## Search over biaxial strain in the (001) plane for a target mean nearest-neighbour distance of Sc2Ta2Al3GaSi4 (C2)

For Sc2Ta2Al3GaSi4 (C2), the biaxial strain in the (001) plane was sought at which the mean nearest-neighbour distance equalled 2.6560 Å to within 0.0030 Å. The mean nearest-neighbour distance was calculated with PET-OMat-S using UPET 0.3.1. Runs were possible only at the following settings: -3, -2, -1 and 0 %.

The initial setting was 0 %, for which 2.6712 Å was obtained. The current value was too high, and because stretching a crystal usually moves its atoms apart, the search turned to the side this implied. At −1 % the result was 2.6542 Å. This met the target of 2.6560 Å within the tolerance, and no further runs were made. Interpolating between the runs, the setting for precisely 2.6560 Å was estimated at about −0.89 %.